## Search for a target volume per atom among crystals that contain gallium

The search seeks, among 13 crystals that contain gallium, one with a volume per atom of 42.004 Å³ to within 0.700 Å³, calculating each candidate in turn with MACE-MPA-0 in MACE. The mean atomic mass of each candidate is already known:

| candidate | structure | mean atomic mass (u) |
|---|---|---|
| Sc3GaO6 | R32 | 30 |
| GaIn2As3 | C222_1 | 87 |
| Ga3Sb2P | C222_1 | 81 |
| Nb15Ga | Pm-3m | 91 |
| AlGaSe2 | I4/mcm | 64 |
| GaNi2Bi | Pmn2_1 | 99 |
| Cs2GaAuI6 | P4/mmm | 129 |
| Sc6AlGaN8 | Pmm2 | 30 |
| Ga2CoNi | P4/mmm | 64 |
| ScAlGa2O6 | P1 | 31 |
| GaIn3As2P2 | Cm | 78 |
| Al2GaP3 | Cm | 36 |
| Ga2Pt | antifluorite | 112 |

The choice is guided by earlier results for crystals that contain gallium, in which the volume per atom is mostly larger where the mean atomic mass is higher.

The first calculation, of Nb15Ga, yields 17.984 Å³. Since the value is too low, Cs2GaAuI6 follows, with its higher mean atomic mass of 129 u. The result is 41.558 Å³. This crystal is therefore the one sought, and the search ends.